The question: which of 14 crystals that contain sulfur has a density of 5.447 g/cm³, within 0.200 g/cm³? The density is calculated with r2SCAN in VASP, one candidate at a time. Each candidate's mean atomic mass is known in advance, as follows:

```
candidate          mean atomic mass (u)
Ti6FeTeS (P-6)                    55.86
Cd2TeS (R3m)                      96.12
Hg4Te2SeS (C2/m)                 146.07
CaS (P6_3/mmc)                    36.07
Cu2HgGeS4 (Ama2)                  66.07
Ca4Te3S (Pm-3m)                   71.90
KScS2 (R-3m)                      37.04
Mg5PbTeSe4S (Cm)                  67.02
BaCSNCl (P2_1/m)                  46.17
MgZn2CdS4 (I-42m)                 49.46
ZnHg2PbS4 (R3m)                  100.25
AlPS4 (I-4)                       31.03
NaS (P-62m)                       27.52
CoAsS (P2_13)                     55.30
```

Earlier results for crystals that contain sulfur show a trend. Those with a higher mean atomic mass mostly have a higher density. We use this to guide the choice.

1. We start with NaS. The result is 2.075 g/cm³.
2. We are below the target. We pick a crystal with a higher mean atomic mass. That is Ca4Te3S, with 71.90 u, and it gives 3.920 g/cm³.
3. The linear estimate from the last two results is a mean atomic mass of about 108.63 u. Among the remaining candidates, ZnHg2PbS4 is nearest, with 100.25 u. The result is 6.337 g/cm³.
4. Drawing a straight line through the last two results gives about 89.81 u for the mean atomic mass. Of those left, Cd2TeS (96.12 u) is nearest: 5.287 g/cm³.

This is the crystal we were looking for. Its result matches the target, 5.447 g/cm³.